# Finding a crystal with the wanted surface energy among films with (0001) faces

We look for a crystal with a surface energy of 0.659 J/m², give or take 0.100 J/m², among 13 films with (0001) faces. The surface energy is computed for one candidate after another, with LDA in SIESTA 5.4.2. The table below lists the mean nearest-neighbour distance for each candidate, taken from earlier calculations.

```
candidate     crystal structure    film  mean nearest-neighbour distance (Å)
CoNi2(0001)           CdI2 type   6.0 Å                               2.3847
Cd(0001)                    hcp  15.9 Å                               2.9545
Li5In4(0001)              P-3m1   8.8 Å                               2.8221
Mg(0001)                    hcp  12.8 Å                               3.1314
In3Ni2(0001)              P-3m1  15.8 Å                               2.5955
Ag3Au2(0001)               R-3m  11.8 Å                               2.8473
Na3Bi(0001)            P6_3/mmc   4.8 Å                               3.0322
Ni3S2(0001)                 R32   7.0 Å                               2.1758
RhRu2(0001)           CdI2 type  13.2 Å                               2.6100
Rh2O3(0001)                R-3c   9.3 Å                               1.9540
Sb(0001)                   R-3m  14.7 Å                               2.9194
GeO2(0001)               P3_121   9.4 Å                               1.7525
Si3N4(0001)              P6_3/m   7.3 Å                               1.6750
```

Earlier results for films with (0001) faces show that those with a larger mean nearest-neighbour distance mostly have a lower surface energy, which helps choose where to look next.

To start, we calculate Si3N4(0001) and get 3.271 J/m².

The result is too high, so the next mean nearest-neighbour distance should be larger. Ag3Au2(0001) has 2.8473 Å. It gives 1.487 J/m².

Being too high, this points towards a larger mean nearest-neighbour distance. The candidate Mg(0001), with a mean nearest-neighbour distance of 3.1314 Å, gives 0.684 J/m².

The calculation for Mg(0001) gives 0.684 J/m² and meets the target. The search took three runs.